## A screen of crystals of space group P-3m1 by formation energy

To find a crystal with a formation energy of -3.157 eV/atom within 0.100 eV/atom among 10 crystals of space group P-3m1, candidates are calculated one after another with PBE in Quantum ESPRESSO. Each candidate comes with a known mean atomic mass, listed here.

```
candidate,mean atomic mass (u)
Al2FeF9,23.4
LaAl2BiO6,49.8
Sc2GaInSe6,74.8
Ba3Ti2NbO9,49.6
Cu2Ru3,86.1
ScAl2BiO6,40.4
Al3Co2Rh,50.3
CrNiTe2,91.5
YAl2BiO6,44.8
LiAuSi2B2,46.9
```

Earlier results show a trend among crystals of space group P-3m1: the mean atomic mass and the formation energy mostly rise together, so a higher mean atomic mass points to a higher formation energy. The candidates are chosen accordingly.

1. First, ScAl2BiO6 is calculated, giving a formation energy of -2.546 eV/atom.
2. A value that is too high calls for a lower mean atomic mass, so Al2FeF9, whose mean atomic mass is 23.4 u, is calculated next, giving -3.143 eV/atom.

This is the crystal that matches -3.157 eV/atom, found after two runs.